Finding the strain along [001] under uniaxial stress that gives RbNbO3 (Amm2) a target band gap

Search over strain along [001] under uniaxial stress for RbNbO3 (Amm2), target band gap 2.49 eV within 0.02 eV, using r2SCAN in GPAW. Structures were relaxed beforehand with PBEsol. Runs are possible only at -2.4, -1.2, 0, +1.2 and +2.4 %.

The first setting, 0 %, gives 2.59 eV. Too high, and the direction is not yet known, so a second run at -1.2 %: 2.50 eV. This is within tolerance, and the search ends after two runs.